## Finding the strain along [001] under uniaxial stress that gives PdSeS (P2_1/c) a target volume per atom

Calculations with r2SCAN+rVV10 in the unnamed plane-wave code are used to find out at which strain along [001] under uniaxial stress the volume per atom of PdSeS (P2_1/c) equals 20.46 Å³, to within 0.02 Å³. Only the settings -1, -0.5, 0, +0.5 and +1 % can be computed.

The first run, at 0 %, gives 20.55 Å³. The next setting follows from the fact that stretching a crystal usually gives it more volume. Since the value so far is too high, the run is made at −1 %, and the result is 20.40 Å³.

The last two results define a straight line that reaches the target at about −0.60 %. Since the closest setting available is −0.5 %, the next run uses it and gives 20.47 Å³. This result is within the tolerance, so the search ends here.